**YGa2InO6 (P-3m1): the band gap as a function of the biaxial strain in the (0001) plane**

This search looks for the biaxial strain in the (0001) plane at which the band gap of YGa2InO6 (P-3m1) equals 3.38 eV, with a tolerance of 0.02 eV. The calculations are done with HSE06@PBE in GPAW 26.7.0. The geometries come from an earlier relaxation with PBEsol. No setting other than -3, -1.5, 0, +1.5 and +3 % is available for a run.

A first calculation at 0 % yields 3.48 eV. This is too high, and one run does not show which direction to take. A second run at -1.5 % gives 3.60 eV. By a linear estimate from the two most recent runs, the target lies at about +1.2 %. At +1.5 %, the nearest available setting, the result is 3.38 eV. With the target at 3.38 eV, the result falls within the tolerance. The search therefore stops.